At what biaxial strain in the (001) plane does the band gap of RbKIBr (P4/mmm) reach 3.83 eV, within 0.01 eV? Calculations with PBE in VASP answer this. Each run must use one of the listed settings. These are 0, +1.2, +2.4 and +3.6 %.

The search begins at 0 %, with a result of 3.98 eV. The first run used the setting at one end of the range. Its result was too high. Only settings on one side remain, so +1.2 % comes next. It gives 3.92 eV.

Right direction, too short a step. We go on to +3.6 % and get 3.83 eV. Target reached: +3.6 % gives 3.83 eV. The search needed three runs.